The aim here is to find the share of Zn replaced by Cd at which ZnS (zinc blende) has a band gap of 2.23 eV, within 0.05 eV. The calculations use TPSS in VASP. Keep in mind that results exist only at 0, 25, 50, 75 and 100 %.

The first run, at 75 %, gives 1.40 eV. The target is higher than that, but one point isn't enough to know which way to go. A run at 50 % gives 1.56 eV. That moved toward the target but fell short, so we continue to 25 % and get 1.89 eV. The last step went the right way but not far enough, so the next run goes further, to 0 %. It gives 2.26 eV. That result is within the tolerance, which ends the search. For exactly 2.23 eV, interpolation between the runs suggests about 2.0 %.

For reference, this is the full set of runs, in the order in which we made them.

| share replaced (%) | band gap (eV) |
|---|---|
| 75 | 1.40 |
| 50 | 1.56 |
| 25 | 1.89 |
| 0 | 2.26 |